The aim here is to find the biaxial strain in the (100) plane at which La4LuYO9 (Cm) has a density of 6.735 g/cm³, within 0.005 g/cm³, using MACE-MPA-0 calculations in MACE 0.3.16. The workflow supports runs at the following settings only: -0.5, 0, +0.5 and +1 %.

The search begins with a run at 0 %. The result is 6.810 g/cm³.
Because stretching a crystal usually lowers its density and the current value is too high, the workflow selects +0.5 % as the next setting. It returns 6.775 g/cm³.
A straight line through the last two runs reaches the target at about +1.07 %. The nearest available setting is +1 %, which gives 6.737 g/cm³.
With this value inside the tolerance, the workflow finishes.